Finding a wanted elastic constant C11 among crystals of space group P-62m

In this section I look among 12 crystals of space group P-62m for one whose elastic constant C11 is 235.1 GPa, to within 8.0 GPa. Each candidate was calculated in turn with SevenNet-l3i5, using SevenNet. For each candidate I already have the mean nearest-neighbour distance from previous calculations, which the following table lists.

```
candidate	mean nearest-neighbour distance (Å)
Zr3Al3PdRh2	2.71
Mg4AsCl5	2.53
Ti4P2C	2.24
Mg4AsI5	2.73
PdPtGe	2.54
Mg4AsBr5	2.62
La3TiO6	2.13
K5CuSe3	2.90
Na2OsSe4	2.64
NiPdGe	2.46
Ru2P	2.28
ZrHfFe2Si2	2.50
```

In earlier results for crystals of space group P-62m, the mean nearest-neighbour distance and the elastic constant C11 have mostly moved in opposite directions, a larger mean nearest-neighbour distance going with a lower elastic constant C11. I follow this trend in picking the next candidate.

The search starts with Ru2P. Its elastic constant C11 is 307.0 GPa. Since the value exceeds the target, the next candidate should have a larger mean nearest-neighbour distance. I chose ZrHfFe2Si2 (2.50 Å) and obtained 237.8 GPa. The search is over: this is the crystal that meets the target of 235.1 GPa.